The question is which pressure gives NbSi2C3 (P3m1) a mean nearest-neighbour distance of 1.926 Å, within 0.001 Å. Runs at several settings with PBEsol in Quantum ESPRESSO 7.5 answer it. For reference, the available settings are 0, 3, 6 and 9 GPa, and no others.

Starting at 0 GPa, the calculation gives 1.935 Å. The value so far is too high. Since pressure usually brings the atoms closer together, the next run moves to 6 GPa, which gives 1.919 Å.

From the last two runs, a linear estimate gives roughly 3.4 GPa. The next run is at 3 GPa, the nearest available setting, with a result of 1.927 Å. This lies within the tolerance, so the search ends after three runs.